**Search for the biaxial strain in the (0001) plane at which GaInP2 (P3m1) reaches a target density**

The density of GaInP2 (P3m1) is to reach 4.456 g/cm³, within 0.020 g/cm³, by choice of the biaxial strain in the (0001) plane. Runs use r2SCAN in VASP 6.6.1. Runs are possible only at the following settings: -3, -1.5, 0, +1.5 and +3 %.

The first run, at +1.5 %, gives 4.357 g/cm³. The value so far is too low. Since stretching a crystal usually lowers its density, the next run uses -1.5 %, which gives 4.567 g/cm³.

Taking the last two runs as a straight line, the target falls at about +0.1 %. The closest setting available, 0 %, yields 4.459 g/cm³. This meets the target within the tolerance. The search ends after three runs.